The in-plane stress of Co5Pd3 (Pm) is to be brought to -2.921 GPa, within 0.200 GPa, by adjusting the biaxial strain in the (100) plane. All runs use SevenNet-l3i5 in SevenNet. Only the settings -1, -0.5, +0.5 and +1 % are accessible to the calculations.

A first calculation is made at +1 %, with the result 1.579 GPa.
At this stage the result is too high. It is known that more stretching needs more tensile stress. The search therefore moves to +0.5 %, where the value is 1.190 GPa.
Moving further in the same direction, the next run is made at -0.5 %, with the result -1.331 GPa.
From the last two runs, a linear estimate puts the target at approximately -1.13 %. The nearest setting that can be used is -1 %, which gives -2.784 GPa.
The target is thereby reached within the tolerance, which ends the search after a total of four runs.